### A target minimum optical phonon frequency among crystals of space group R-3

The question is which of 9 crystals of space group R-3 has a minimum optical phonon frequency of 287.42 cm⁻¹, to within 5.00 cm⁻¹. Candidates are calculated one after the other with r2SCAN in the unnamed code. For each candidate, earlier calculations provide the bulk modulus. They are summarised below.

```
candidate,bulk modulus (GPa)
MgGeO3,188.30
Al6Ag,93.76
MnNiF6,40.22
ScAl3O6,197.33
MgTiO3,178.89
ZnSnO3,170.18
Al6Ru,129.16
AlCuC2O6,110.48
MgSiO3,212.22
```

Earlier work on crystals of space group R-3 links the bulk modulus to the minimum optical phonon frequency. Where the bulk modulus is higher, the minimum optical phonon frequency is mostly higher as well. This guides the selection.

The calculation begins with ZnSnO3 and yields 118.42 cm⁻¹. The result is below the target. Moving to a higher bulk modulus leads to MgSiO3, whose bulk modulus is 212.22 GPa. The calculation gives 289.38 cm⁻¹. This is the crystal that was looked for. No further candidate needs to be examined.